### Finding the biaxial strain in the (010) plane that gives HfNiSiGe (Pmn2_1) a chosen in-plane stress

Using PBEsol in VASP, I searched for the biaxial strain in the (010) plane at which HfNiSiGe (Pmn2_1) has an in-plane stress of -2.939 GPa, with a tolerance of 0.500 GPa. For this part of the report, the only settings that could be modelled were -2.4, -1.2, +1.2 and +2.4 %.

At +2.4 %, the first calculation gives 4.952 GPa. It is known that more stretching needs more tensile stress. As the result up to this point was too high, this pointed towards -1.2 %, which gave -2.761 GPa. Since this is within the tolerance, the search stopped at this point, having taken two runs.